Selection from crystals of space group P4_2/mnm that contain oxygen by Debye temperature

The question was which of 14 crystals of space group P4_2/mnm that contain oxygen has a Debye temperature of 499.65 K, within 20.00 K. The Debye temperature was calculated with MACE-MPA-0 in MACE 0.3.16, for one candidate at a time.

The following table lists the mean atomic mass of each candidate, as already known:

| candidate | mean atomic mass (u) |
|---|---|
| CaBi2O6 | 62 |
| SnO2 | 50 |
| CaTa2O6 | 55 |
| ZnO | 41 |
| Al2TeO6 | 31 |
| Ti2Sn3O10 | 41 |
| Be3B2O6 | 13 |
| HfO2 | 70 |
| Ni2TeO6 | 38 |
| Ta2ZnO6 | 58 |
| TiO2 | 27 |
| GeO2 | 35 |
| CdBi2O6 | 70 |
| NbO2 | 42 |

Among crystals of space group P4_2/mnm that contain oxygen, earlier results indicate that the Debye temperature is mostly lower where the mean atomic mass is higher. This served as a guide in the search.

The first candidate taken was Ti2Sn3O10, and its Debye temperature came out as 573.98 K. Too high a result was obtained, and the next candidate, SnO2, was picked for its higher mean atomic mass of 50 u. Its result is 509.63 K. The tolerance is met, so this is the crystal that was being looked for.